Calculations with PBE, performed in the unnamed code, are used to determine the share of Gd replaced by In at which GdScO3 (P-3m1) attains a net spin moment per atom of 1.403 μB, within 0.050 μB. Calculations can be carried out only at the following settings: 0, 25, 50 and 75 %.

The initial run is made at 75 % and gives 0.350 μB. The value from the first run was too low, and that run already used an extreme setting. So the search can only go one way. 50 % comes next and gives 0.700 μB.

The last step went the right way but not far enough, so the next run is made further on, at 0 %. It gives 1.400 μB. This result lies within the tolerance, and the search ended.